For WSi2 (I4/mmm) we seek the pressure that brings its change in volume per atom to -2.5 %, allowing a tolerance of 0.3 %. The calculations are run with optB88-vdW in SIESTA 5.4.2. Only the settings 5, 10, 15 and 20 GPa can be computed. Intermediate values are not available.

We begin at 15 GPa and obtain -6.3 %. This is too low, and a single run cannot tell us which way to go, so a second run is made at 10 GPa. It gives -4.4 %. Drawing a straight line through the two most recent results, we expect the target near 5.0 GPa. We therefore run at 5 GPa, the closest setting to hand, and obtain -2.3 %. The target is reached at 5 GPa, where the value is -2.3 %, after three runs.